### Adjusting the biaxial strain in the (0001) plane to reach a target volume per atom in In6AgHg (P-6m2)

Using PBEsol in Quantum ESPRESSO, I searched for the biaxial strain in the (0001) plane at which the volume per atom of In6AgHg (P-6m2) equals 23.720 Å³, within a tolerance of 0.030 Å³. Runs are possible only at the following settings: -1.5, -1, -0.5 and 0 %.

I began at 0 %, which gave 23.914 Å³. It is known that stretching a crystal usually gives it more volume. As the value was too high, the next run used -1 %, and the result was 23.659 Å³.

As the runs at -1 % and 0 % lie on either side of the target, the next run was at -0.5 %, between them, giving 23.791 Å³. No setting meets the requirement. The target of 23.720 Å³ lies between the results for -1 % and -0.5 %, which are neighbouring settings, but neither result is within the tolerance. The closer of the two is -1 %, with 23.659 Å³. A straight line between the two results reaches 23.720 Å³ at about -0.77 %.